The aim here is to find, among 13 crystals that contain lithium, one with a volume per atom of 27.2 Å³ to within 0.4 Å³. Each candidate gets its own PET-OMAD-S calculation in UPET 0.3.1, one after the other.

Here is the mean atomic mass of each candidate, which we already know:

```
candidate           mean atomic mass (u)
LiMg (Cmme)                           16
Na2LiAlH6 (Fm-3m)                      9
Li4TiS4 (I-42m)                       23
Na3LiS4 (P-6m2)                       26
LiGaC (P6_3/mmc)                      30
Li2MgBi (P4/mmm)                      62
LiBe2SiGe (P4/nmm)                    25
NaLiTe2 (P6_3/mmc)                    71
LiAsSe2 (R3m)                         60
Li8SiGeO8 (Amm2)                      16
LiMgAgSn (F-43m)                      64
Li2InAg (F-43m)                       59
Li2TiMoO6 (R3)                        25
```

Earlier results for crystals that contain lithium show that those with a higher mean atomic mass mostly have a larger volume per atom. We use this to guide the choice.

Our first calculation, for LiMgAgSn, gives 18.3 Å³. That is too low, so we moved to a crystal with a higher mean atomic mass: NaLiTe2, at 71 u. It gives 27.3 Å³. This is the one we were looking for, found after two runs.